Setting biaxial strain in the (010) plane so that WSb2O6 (Aea2) has the wanted band gap

Which biaxial strain in the (010) plane gives WSb2O6 (Aea2) a band gap of 0.987 eV, within 0.020 eV? Each run is a PBEsol calculation in VASP 6.6.1. The available settings are -2, -1, 0, +1 and +2 %, and no runs can be made at other values.

Run 1 at 0 % yields 1.069 eV. The value is above the target, and the direction is not yet known. Second run at +1 % gives 1.168 eV. On a straight line through the last two runs, the target falls at about -0.8 %. The run at -1 %, closest to that, gives 0.992 eV. That lies close enough to the target of 0.987 eV, and the search stops here after three runs.

The table gives every run in the order it was carried out.

| strain (%) | band gap (eV) |
|---|---|
| 0 | 1.069 |
| 1 | 1.168 |
| -1 | 0.992 |